## Dependence of the lattice parameter a of GaAs (zinc blende) on share of Ga replaced by Sb, with a search for a set value

For GaAs (zinc blende), the share of Ga replaced by Sb is sought at which the lattice parameter a comes to 5.714 Å, with a tolerance of 0.006 Å. Each run uses PBEsol as implemented in the unnamed plane-wave code. The available runs are restricted to the settings 0, 3.7, 6.25 and 12.5 %.

A first calculation at 3.7 % gives 5.698 Å. This is below the target, and a single run does not show in which direction to move. A second run is therefore made at 0 %. It gives 5.659 Å.

Drawing a straight line through the two most recent results gives about 5.2 % for the target. The run at 6.25 %, the nearest available setting, gives 5.715 Å. This meets the target within the tolerance, and the search is concluded.